Calculations with PET-OMat-S in UPET were run for Sr2HfTiO6 (P4/mmm) to find the strain along [100] under uniaxial stress giving a volume per atom of 13.189 Å³, within 0.007 Å³. Runs could be carried out only at -1, -0.5, 0, +0.5 and +1 %.

Starting at 0 %, the calculation returned 13.218 Å³. The value at that point was too high. Since stretching a crystal usually gives it more volume, the next run used -1 %, which gave 13.154 Å³.

The last two runs, joined by a straight line, pointed to about -0.45 %. The next run was therefore made at -0.5 %, the nearest available setting, and gave 13.187 Å³. The value fell within the tolerance around the target of 13.189 Å³, which ended the search.